To find the strain along [001] under uniaxial stress at which WS2 (P2_1/c) has a volume per atom of 16.805 Å³, within 0.020 Å³, a series of GFN1-xTB calculations was run in tblite 0.8.0. Runs can be performed at -3, -2, -1 and 0 %, and at no settings in between.

The first run, at 0 %, gives 17.072 Å³. At this point the result is too high. It is known that stretching a crystal usually gives it more volume. This points the search toward -1 %, where the value is 16.965 Å³.

The result moved toward the target without reaching it, and we continue to -2 %, which yields 16.862 Å³. A linear estimate from the last two results places the target near -2.6 %, so the next run is at -3 %, the closest available setting. It yields 16.763 Å³. Both neighbouring settings, -3 % and -2 %, miss the tolerance, although the target of 16.805 Å³ lies between their results. The search therefore reports -3 % as the closest, with 16.763 Å³. Interpolating linearly between the two results gives an estimate of about -2.6 %.